From a pool of 13 crystals of space group P3m1, one candidate at a time is calculated with PBE+D3(BJ) in VASP, with the goal of finding a density of 7.417 g/cm³ to within 0.200 g/cm³. For each candidate, the mean atomic mass is available in advance and is shown below.

```
candidate	mean atomic mass (u)
MgHg2SnO5	69
AuBiS2	118
W2SnS6	75
K2Al2Se3S	50
ZrHfSn2S8	64
InB5P2N4	24
ZrSn2Se5S	84
Na2Ga2Se3S	57
Re2SeS3	91
ScAlO3	24
Cu2AsBr	70
Nb3Te4Se2	105
GaAgSb2Se5	91
```

Among crystals of space group P3m1, previous calculations show that a higher mean atomic mass generally accompanies a higher density. The selection is informed by this correlation.

The initial calculation, for InB5P2N4, returns a density of 3.481 g/cm³.

With the value too low, a higher mean atomic mass is sought, and ZrSn2Se5S (84 u) is selected. It returns 5.616 g/cm³.

As this falls short of the target, a crystal with a higher mean atomic mass is chosen next: Nb3Te4Se2, with 105 u, which gives 7.380 g/cm³.

This crystal therefore meets the criterion of 7.417 g/cm³, and the search concludes after three runs.